Cu3SbTe4 (I-42m): adjusting the biaxial strain in the (001) plane to obtain a set mean nearest-neighbour distance

For Cu3SbTe4 (I-42m), the biaxial strain in the (001) plane was varied to bring the mean nearest-neighbour distance to 2.619 Å, within 0.001 Å. Each run was a PET-OMat-S calculation in UPET. We were able to run the calculations at 0, +1, +2 and +3 % and at no other settings.

The search began at 0 %, with a result of 2.615 Å. At this point the value was too low. From physics, stretching a crystal usually moves its atoms apart. Following this, +1 % was run next and gave 2.619 Å. This met the target of 2.619 Å within the tolerance, so the search was complete.